## A search over pressure for the wanted mean nearest-neighbour distance of TaVO5 (Pm)

Take TaVO5 (Pm). We change its pressure until the mean nearest-neighbour distance is 1.8526 Å, within 0.0005 Å. The calculations are PET-OMat-S, done in UPET 0.3.1. Nothing between the listed points is computed. The available settings are 0, 1.5, 3, 4.5 and 6 GPa.

The first run is at 4.5 GPa. It gives 1.8505 Å.

Right now we are too low. From physics, pressure usually brings the atoms closer together. So the next run should use 3 GPa. That run gives 1.8529 Å.

So 3 GPa is our answer. Its value of 1.8529 Å lies within the tolerance. That took two runs.

For exactly 1.8526 Å, interpolation between the runs points to about 3.19 GPa.